Finding the biaxial strain in the (100) plane at which V3CrO8 (C2/m) reaches a target mean nearest-neighbour distance

For V3CrO8 (C2/m), the aim is to find the biaxial strain in the (100) plane at which the mean nearest-neighbour distance comes to 1.913 Å, within 0.001 Å, using PET-OMat-S calculations in UPET. Only the settings -1.5, 0, +1.5 and +3 % were available for the runs.

Starting at 0 %, the calculation gives 1.925 Å. It is known that stretching a crystal usually moves its atoms apart. With the present value too high, the next run therefore uses -1.5 %, which yields 1.913 Å. This is within the tolerance, so the search ends here.